## A target density among crystals that contain ruthenium

The search covers 10 crystals that contain ruthenium and looks for a density of 20.1 g/cm³, allowing 0.3 g/cm³. Candidates are calculated singly with PBE, using the unnamed plane-wave code.

The mean atomic mass of every candidate is already known and is listed in the table below.

```
candidate   structure  mean atomic mass (u)
AlRu             Cmmm                  64.0
Co2Ru3          P-6m2                  84.2
Li2Ru           Pn-3m                  38.3
Sc3Ru      Cu3Au type                  59.0
Ru3N2           P-3m1                  66.2
Ru3Mo2           R-3m                  99.0
Ti4RuC         P4/nmm                  50.8
Mn2RuSe4       P6/mmm                  75.3
Ir4Ru        P6_3/mmc                 174.0
Ta2Ru           P-62m                 154.3
```

For crystals that contain ruthenium, a higher mean atomic mass has mostly been found together with a higher density in earlier results. The search uses this to decide which candidate to calculate next.

The first calculation, for Ru3N2, yields 9.9 g/cm³. The result falls short of the target, so the search moves to Ta2Ru, whose mean atomic mass of 154.3 u is higher. It gives 11.4 g/cm³. This is too low, so the next candidate should have a higher mean atomic mass. The choice is Ir4Ru, whose mean atomic mass is 174.0 u, and it gives 20.1 g/cm³. With this value the crystal meets the requirement, and no further candidates need to be calculated.